## Searching crystals of space group Pnnm for a chosen band gap

Among 8 crystals of space group Pnnm, one with a band gap of 1.3 eV, within 0.1 eV, is wanted. The calculations are done with rSCAN in GPAW, candidate by candidate. Before these calculations, the structures had been relaxed with another method, PBEsol.

The following table shows the known mean atomic mass of each candidate.

```
candidate	mean atomic mass (u)
PtGe2	113.45
FeS2	39.99
RuS2	55.06
CuIrGe2	100.26
RuSe2	86.34
FeSe2	71.26
FeTe2	103.68
RuTe2	118.76
```

Earlier results for crystals of space group Pnnm show that those with a higher mean atomic mass mostly have a smaller band gap. We use this to guide the choice of the next candidate.

For RuSe2, the first candidate, the calculated band gap is 0.8 eV.

Too low. The next choice is RuS2, with a lower mean atomic mass of 55.06 u, and it yields 0.8 eV.

That is too low. Moving to a lower mean atomic mass, we take FeS2, whose mean atomic mass is 39.99 u. Its result is 1.2 eV.

This crystal is the one we were looking for, so the search ends after three runs.